To find the strain along [111] under uniaxial stress that gives Al2Ir (antifluorite) a uniaxial stress of 0.301 GPa (within 0.080 GPa), we ran a series of CHGNet 0.3.0 calculations in the chgnet package. For this question, the choice is limited to -2, -1, +1 and +2 %, since those are the only settings at which runs are possible.

The first run, at −1 %, gives −0.283 GPa.

The current value is too low, and more stretching needs more tensile stress. This points to +1 % as the next setting. The run gives 0.158 GPa.

Fitting a straight line to the last two runs gives about +1.6 %. The nearest available setting, +2 %, yields 0.549 GPa.

The target of 0.301 GPa is bracketed by +1 % and +2 %, two neighbouring settings, and no available setting hits it within the tolerance. We report +1 % as the closest, at 0.158 GPa. Drawing a straight line between the two results gives a crossing at about +1.4 %.